This entry searches 11 crystals that contain lead for one with a maximum zone-centre phonon frequency without LO shift of 733 cm⁻¹, allowing 30 cm⁻¹. I calculate candidates in turn with PBEsol, using VASP 6.6.1.

Earlier calculations already give the volume per atom for every candidate. These values are collected in the following table.

| candidate | structure | volume per atom (Å³) |
|---|---|---|
| PbBr2 | fluorite | 32.04 |
| CdPbTe2 | R3m | 39.65 |
| SnPb2S3 | Immm | 25.03 |
| Cs2VPbI6 | Fm-3m | 41.55 |
| CdSnPb2Se4 | R3m | 26.33 |
| Ga2PbH2 | P-3m1 | 15.01 |
| NbRhPb | half-Heusler | 19.95 |
| CaWPb2O6 | Fm-3m | 14.15 |
| ZrTiPb2O6 | I4mm | 13.33 |
| GeSnPb2 | P3m1 | 32.39 |
| WPbO4 | I4_1/a | 14.82 |

For crystals that contain lead, earlier results suggest that a larger volume per atom mostly goes with a lower maximum zone-centre phonon frequency without LO shift, and the choice of candidates follows this.

First candidate: PbBr2, with a maximum zone-centre phonon frequency without LO shift of 115 cm⁻¹. The result is below the target. I turn to a crystal with a smaller volume per atom, Ga2PbH2 (15.01 Å³), which gives 1329 cm⁻¹. A linear estimate from the last two results gives a volume per atom of about 23.37 Å³. The closest remaining candidate is SnPb2S3 (25.03 Å³). Its result is 209 cm⁻¹. The last two results, on a straight line, call for a volume per atom near 20.34 Å³. NbRhPb comes closest with 19.95 Å³ and gives 210 cm⁻¹. Summary after four runs: the search found no crystal. With 733 cm⁻¹ as the target, the search rule and the results in hand place the wanted volume per atom between 15.01 Å³ and 19.95 Å³, and no remaining candidate has a value there. The closest result was 210 cm⁻¹, for NbRhPb.